## Locating the biaxial strain in the (0001) plane at which MoSe2 (P6_3/mmc) attains a target strain normal to the plane

The aim is to find the biaxial strain in the (0001) plane that brings the strain normal to the plane of MoSe2 (P6_3/mmc) to 0.3 % with a tolerance of 0.1 %. Calculations are carried out at the PBE+D3(BJ) level in GPAW 26.7.0. Runs are available exclusively at -1.5, -0.75, +0.75 and +1.5 %, and no intermediate settings were examined.

An initial run at +1.5 % yields -0.6 %. The present value is too low. Because a crystal that is stretched in a plane usually gets thinner across it, the appropriate next setting is +0.75 %, and this yields -0.3 %.

From a linear estimate through the last two points, the target should lie at roughly -0.75 %. At -0.75 %, the closest available setting, we obtain 0.3 %. The target is reproduced within the tolerance, and the search terminates at this point.